### Adjustment of the biaxial strain in the (10-10) plane to reach a chosen minimum optical phonon frequency for MoP (WC type)

The aim here is to find the biaxial strain in the (10-10) plane at which MoP (WC type) has a minimum optical phonon frequency of 381 cm⁻¹, within 2 cm⁻¹, using PBE calculations in CP2K. The permitted settings are fixed at -2, -1, 0, +1 and +2 %, and no other values can be requested.

At 0 %, the initial run yields 393 cm⁻¹.

The value is above the target. With only one point, the direction is not yet known, so the next run is at +1 %, giving 381 cm⁻¹.

That is within the tolerance of the target value, and no further runs are needed.